# A target effective hole mass among crystals of space group Cm

This part of the data set looks for a crystal among 12 crystals of space group Cm whose effective hole mass is 0.318 mₑ, to within 0.020 mₑ. Candidates are calculated one after the other with PBE+D3 in CP2K 2026.2. The following table lists the candidates together with their band gap, which earlier calculations had already provided.

| candidate | band gap (eV) |
|---|---|
| Bi4TeSeS4 | 0.46 |
| Al5In3Sb4As2P2 | 0.41 |
| LuGa3O6 | 2.11 |
| MgZn3S4 | 2.30 |
| MgZn3Se4 | 1.45 |
| Al3AsP2 | 1.46 |
| MgZn3O4 | 1.24 |
| MgZn3Te4 | 1.22 |
| Bi3SbTe3SeS2 | 0.51 |
| Zn2Cd2Te3S | 0.44 |
| Al6Sb5As | 0.86 |
| GaAl3N4 | 3.58 |

In earlier results for crystals of space group Cm, a larger effective hole mass mostly appears together with a larger band gap, and the search used this relation to decide which candidates to calculate. For MgZn3Te4, the first crystal tried, the result is 0.256 mₑ. To bring the value up, the search turns to Al3AsP2, which has a larger band gap of 1.46 eV. Its result is 0.308 mₑ. With this the search ended, since this crystal meets the target of 0.318 mₑ, after two runs in total.